The aim of this numerical experiment is to find the biaxial strain in the (0001) plane at which the density of SiO2 (P3_221) reaches 2.660 g/cm³, within 0.004 g/cm³, using LAK calculations in VASP. Runs are available at -1, -0.5, 0, +0.5 and +1 % and at no other setting.

A first calculation at +0.5 % gives a value of 2.638 g/cm³. As the current result is too low and stretching a crystal usually lowers its density, the search continues on the side this indicates, with 0 %. That run gives 2.660 g/cm³. The result therefore agrees with the target of 2.660 g/cm³ within the tolerance, and no further runs are needed.